The search covers 13 crystals that contain barium, looking for a band gap of 0.822 eV give or take 0.200 eV. Each candidate is calculated in turn, with HSE06@PBE in GPAW. Geometries come from an earlier relaxation with PBEsol. The candidates, with their known mean atomic mass:

```
candidate	structure	mean atomic mass (u)
BaZr2SnO6	P4/mmm	53.4
Ba2Zr7O16	R-3	46.8
Ba4HfSnPb2O12	I4/mmm	72.6
BaCaHf2O6	Pm	63.0
BaSrZrSnO6	Pmmm	53.1
Ba2ZnSb2	Ibam	116.7
BaSrF4	R-3m	50.2
BaCaS2	R-3m	60.4
Ba2ZnO3	C2/c	64.7
BaMgS2	R-3m	56.4
BaInAs	P3m1	109.0
Ba2TaBiO6	Pmm2	76.1
Ba2SrZr2Nb2O12	R-3m	48.6
```

Earlier results suggest a rule for crystals that contain barium. Those with a higher mean atomic mass mostly show a smaller band gap, and the next candidate is picked accordingly.

First candidate: Ba2TaBiO6. It gives 2.976 eV. Too high. The next candidate should have a higher mean atomic mass, so BaInAs (109.0 u) is tried. It gives 0.930 eV. This crystal is the one sought. The search is complete after two runs.